A crystal with a chosen band gap among crystals that contain phosphorus

To find, among 16 crystals that contain phosphorus, the one with a band gap of 5.51 eV, within 0.20 eV, I calculated the candidates one by one using HSE06 in VASP. I should add that the structures used here had already been relaxed with r2SCAN.

The mean atomic mass, which did not need calculating, is given for each candidate in the table below.

<table>
<tr><th>candidate</th><th>mean atomic mass (u)</th></tr>
<tr><td>Cs2AsPH4O8 (Pm)</td><td>31</td></tr>
<tr><td>Ga8Sb7P (F-43m)</td><td>90</td></tr>
<tr><td>Zn2PHO5 (P-1)</td><td>27</td></tr>
<tr><td>CaPbPBr (Pmm2)</td><td>90</td></tr>
<tr><td>Al2GaInP4 (Amm2)</td><td>45</td></tr>
<tr><td>AlGaAsP (R3m)</td><td>51</td></tr>
<tr><td>Ga6Sb5P (Pmm2)</td><td>88</td></tr>
<tr><td>Al2GaInP4 (R3m)</td><td>45</td></tr>
<tr><td>Al6SbAs3P2 (Cm)</td><td>48</td></tr>
<tr><td>SiGe2P4 (P2_1/m)</td><td>42</td></tr>
<tr><td>BaSrCuP2 (Cmc2_1)</td><td>70</td></tr>
<tr><td>Al2In4SbAs3P2 (P1)</td><td>77</td></tr>
<tr><td>ZnP2 (Pna2_1)</td><td>42</td></tr>
<tr><td>Ga2PN (Pmn2_1)</td><td>46</td></tr>
<tr><td>Al3Ga2P5 (I-4m2)</td><td>38</td></tr>
<tr><td>Al6Sb3As2P (Cm)</td><td>59</td></tr>
</table>

Earlier results for crystals that contain phosphorus show that those with a higher mean atomic mass mostly have a smaller band gap, and I used this to guide the choice.

My first choice was CaPbPBr, and its band gap turned out to be 0.55 eV. This was too low, which called for a lower mean atomic mass. I chose Zn2PHO5 at 27 u, and the result was 5.37 eV. That matches 5.51 eV, so this crystal is the one the search was after.